Which of 8 crystals with the spinel structure that contain sulfur has an isotopically pure lattice thermal conductivity at 300 K of 7.96 W/(m K), within 0.20 W/(m K)? We calculate the isotopically pure lattice thermal conductivity at 300 K one candidate at a time with PBEsol in VASP. The table lists the mean atomic mass of each candidate, which is already known.

```
candidate,mean atomic mass (u)
Al2HgS4,54.7
MgIn2S4,54.6
MgAl2S4,29.5
In2CdS4,67.2
Mg2SiS4,29.3
ZnIn2S4,60.5
ZnAl2S4,35.4
Al2CdS4,42.1
```

Earlier results for crystals with the spinel structure that contain sulfur show that those with a higher mean atomic mass mostly have a lower isotopically pure lattice thermal conductivity at 300 K. We use this to guide the choice.

1. Our first calculation, for Mg2SiS4, yields 9.07 W/(m K).
2. The result is too high. Next comes ZnAl2S4, whose mean atomic mass is higher at 35.4 u, and it yields 12.34 W/(m K).
3. The result for ZnAl2S4 runs against the rule of thumb, so other factors besides the mean atomic mass play a part. Since the value is too high, we try Al2HgS4, which has a higher mean atomic mass (54.7 u). It gives 4.06 W/(m K).
4. A straight line through the last two results puts the target at a mean atomic mass of about 45.6 u. Of the crystals left, Al2CdS4 comes nearest, with 42.1 u. It gives 8.05 W/(m K).

The search therefore ends with this crystal as the one we are looking for.